**Search over biaxial strain in the (001) plane for a set mean nearest-neighbour distance in Sc2Nb2CuAu (Cm)**

This brief seeks the biaxial strain in the (001) plane that brings the mean nearest-neighbour distance of Sc2Nb2CuAu (Cm) to 2.702 Å within 0.001 Å, using PET-OMAD-S in UPET 0.3.1. Calculations are restricted to -1.5, -0.75, 0, +0.75 and +1.5 %, with no values in between.

The search starts at 0 %, which gives 2.705 Å.

So far the value is too high. It is known that stretching a crystal usually moves its atoms apart. Accordingly, −0.75 % is tried next and gives 2.701 Å. That is close enough to 2.702 Å, and the search finishes here.